At what biaxial strain in the (001) plane does the Fermi velocity of Hf2Au (I4/mmm) reach 4.7 ×10⁵ m/s, within 0.1 ×10⁵ m/s? Calculations with PBEsol in the unnamed plane-wave code answer this question. Calculations can be run only at the settings 0, +0.8, +1.6 and +2.4 %.

The first run, at +1.6 %, gives 4.4 ×10⁵ m/s. The result lies below the target. A single run cannot reveal the trend, so the next run is at +2.4 %. The value there is 4.2 ×10⁵ m/s. This moved the result further from the target. The opposite side is tried next, at +0.8 %, with a result of 4.7 ×10⁵ m/s. This value is close enough to the target of 4.7 ×10⁵ m/s. No further run is needed.

The table below lists all runs described above in the order in which they were made.

```
strain (%)  mean Fermi velocity (×10⁵ m/s)
1.6                                    4.4
2.4                                    4.2
0.8                                    4.7
```